We have 10 crystals of space group P-4m2 that contain platinum and want the one whose formation energy is -0.35 eV/atom, give or take 0.02 eV/atom. Using SevenNet-0 in SevenNet 0.13.0, we compute the formation energy candidate by candidate.

For reference, these are the volumes per atom of the candidates from earlier calculations.

| candidate | volume per atom (Å³) |
|---|---|
| AlPtMo6 | 15.6 |
| Nb5VPt2 | 17.1 |
| NbV5Pt2 | 14.7 |
| NbPt2Mo5 | 16.2 |
| HfPtS4 | 19.2 |
| CrPt2W5 | 15.6 |
| Nb5Pt2Mo | 17.3 |
| FeNi3Pd3Pt | 13.4 |
| Fe2Co3Pt3 | 13.1 |
| Ti2Al2NiCu2Pt | 13.8 |

Among crystals of space group P-4m2 that contain platinum, a larger volume per atom mostly goes with a lower formation energy, according to earlier results. That helps us pick the next candidate.

We begin with AlPtMo6, which gives -0.26 eV/atom. Since the result is above the target, we pick NbPt2Mo5, with a larger volume per atom of 16.2 Å³. Result: -0.29 eV/atom. A linear estimate from the last two results points to a volume per atom of roughly 17.4 Å³. The closest remaining candidate is Nb5Pt2Mo, at 17.3 Å³, which gives -0.40 eV/atom. Drawing a straight line through the two latest results, we expect the target near a volume per atom of 16.8 Å³. We take Nb5VPt2 (17.1 Å³) and get -0.35 eV/atom. That matches -0.35 eV/atom within the tolerance, so this crystal is our answer.